Using LDA in SIESTA, we calculate the ionisation energy of 13 films with (001) faces that contain oxygen one at a time until one comes to 7.41 eV, within 0.09 eV. Before these calculations, the structures were relaxed using PBE, which is not the method used for the values here.

Earlier calculations give the following values of band gap for the candidates.

```
candidate      crystal structure    film  band gap (eV)
CaSnO3(001)                 Pnma  11.2 Å           1.23
GeO2(001)                 rutile   7.3 Å           0.21
NbNO(001)                 P2_1/c   7.7 Å           1.59
Ba2MnO3(001)                C2/c  19.0 Å           0.56
Al4SiO8(001)                C2/m  14.8 Å           2.43
HfO2(001)                 P2_1/c  10.5 Å           4.09
FeSiO3(001)                 C2/c   5.0 Å           0.30
Ga2Ge2O7(001)               C2/c   9.3 Å           2.64
Ag2SO4(001)                 Fddd  15.3 Å           1.15
ZrSO(001)                  P2_13   8.6 Å           1.91
ScAlO3(001)                 Pnma   5.0 Å           3.22
HfCdO3(001)                 C2/m  21.2 Å           2.38
YNbO4(001)                  P2/c   8.0 Å           3.46
```

We choose with a rule drawn from earlier results for films with (001) faces that contain oxygen: a larger band gap mostly means a higher ionisation energy.

1. The search begins with GeO2(001), which gives 7.22 eV.
2. To bring the value up, we pick FeSiO3(001), whose band gap of 0.30 eV is larger. This yields 5.50 eV.
3. Here the rule of thumb fails, since FeSiO3(001) moves the result away from the target. We bear in mind that the band gap is not all that counts and continue. To bring the value up, we pick ZrSO(001), whose band gap of 1.91 eV is larger. This yields 5.14 eV.
4. Contrary to the rule of thumb, ZrSO(001) takes us further from the target. The band gap is clearly not the only factor, and the search goes on. To bring the value up, we pick HfO2(001), whose band gap of 4.09 eV is larger. This yields 7.40 eV.

Since the result lies within the tolerance, this is the crystal sought and no further candidates need checking.